# Finding the shear strain between [001] and [110] that gives Ca3SnO (Pm-3m) a chosen mean nearest-neighbour distance

The question: at which shear strain between [001] and [110] does the mean nearest-neighbour distance of Ca3SnO (Pm-3m) reach 2.620 Å, within 0.001 Å? Calculations with SevenNet-l3i5 in SevenNet answer it. Only the settings 0, +2.25, +4.5 and +6.75 % are open to us.

At +6.75 %, the first run yields 2.610 Å.

The first run used an extreme setting. Its value is too low. Only settings on one side remain. The next run uses +4.5 %. It gives 2.615 Å.

Fitting a straight line to the last two runs gives about +2.3 %. So the next run is at +2.25 %. It gives 2.621 Å.

This meets the target within the tolerance. The search took three runs.